Using PET-OMAD-S in UPET, we calculate the maximum zone-centre phonon frequency without LO shift of 10 crystals of two elements one by one until we find a maximum zone-centre phonon frequency without LO shift of 423 cm⁻¹ within 20 cm⁻¹.

Before starting, it helps to collect what earlier calculations tell us about the volume per atom of each candidate:

| candidate | structure | volume per atom (Å³) |
|---|---|---|
| Al5Ru | Pmmm | 14.881 |
| NiS | NiAs type | 12.741 |
| Cu2Sn3 | P-3m1 | 20.681 |
| SnO2 | P4_2/mnm | 12.181 |
| SrH2 | Pnma | 14.246 |
| OsTe2 | Pa-3 | 22.004 |
| BiF3 | Fm-3m | 11.538 |
| LiH | rock salt | 7.799 |
| TiGe | NiAs type | 17.373 |
| Ti2Cd | I4/mmm | 17.592 |

For crystals of two elements, earlier results suggest a simple rule: a larger volume per atom usually means a lower maximum zone-centre phonon frequency without LO shift. We let this rule steer the search.

The first calculation, for Ti2Cd, gives 286 cm⁻¹. The result is below target, so Al5Ru, with a smaller volume per atom of 14.881 Å³, is next. It gives 428 cm⁻¹. This is the crystal that meets the target of 423 cm⁻¹, so the search is complete.